Calculations with PBEsol in SIESTA are used to locate the biaxial strain in the (11-20) plane at which the strain normal to the plane of Ag (hcp) equals 1.0 % to within 0.2 %. Runs are available only at -1.5, -0.75, +0.75 and +1.5 %.

A first calculation at -1.5 % yields 1.9 %.

The current value is too high, and a crystal that is stretched in a plane usually gets thinner across it. This points to -0.75 % as the next setting. It gives 0.9 %.

The value falls inside the tolerance, and the search ends here.